Matching a target effective electron mass within a set of crystals of three elements

Calculations with GLLB-SC in GPAW 26.7.0, performed for one candidate at a time, were used to find which of 13 crystals of three elements has an effective electron mass of 0.18 mₑ, within 0.02 mₑ. Prior to these calculations, all structures were relaxed with r2SCAN+rVV10.

Below, the candidates are listed together with their minimum direct gap, taken from earlier calculations.

| candidate | structure | minimum direct gap (eV) |
|---|---|---|
| MgSnS2 | P4/nmm | 2.101 |
| Sn2SeS | Pmc2_1 | 1.455 |
| Ga2SeS | P-6m2 | 2.139 |
| GeICl | Pnma | 3.892 |
| Ge3PbSe4 | Pm | 1.552 |
| AlB2N3 | Cm | 5.117 |
| Al3B4N7 | Cm | 5.792 |
| Ge7SnSe8 | Cm | 1.486 |
| W4TeS7 | R3m | 2.083 |
| IrTe6Br3 | R-3c | 1.882 |
| Sn4Se3S | Pm | 1.440 |
| Sc2Ge2S5 | P-3m1 | 1.487 |
| Ge4Te3S | Pm | 0.392 |

Among crystals of three elements, a larger minimum direct gap has mostly gone with a larger effective electron mass in earlier results. The search was guided by this relation.

The first candidate, MgSnS2, gives an effective electron mass of 0.66 mₑ.

With the value above the target, we turned to Ge4Te3S, whose minimum direct gap is smaller at 0.392 eV, giving 0.19 mₑ.

Accordingly, this is the crystal being sought, found after two runs.